We want to find the strain along [1-100] under uniaxial stress at which Al5GaN6 (P31m) has a minimum direct gap of 4.09 eV, give or take 0.01 eV. To find it, we run LDA calculations in CP2K. The available settings are limited to -1, -0.5, 0, +0.5 and +1 %.

Our first try is at +1 %, which gives 4.01 eV.

The first run already used a setting at one end of the range, and its result came out too low. That leaves only the settings on one side, so the next run uses 0 %, which gives 4.08 eV.

This lies within the tolerance around the target of 4.09 eV, and the search stops after two runs.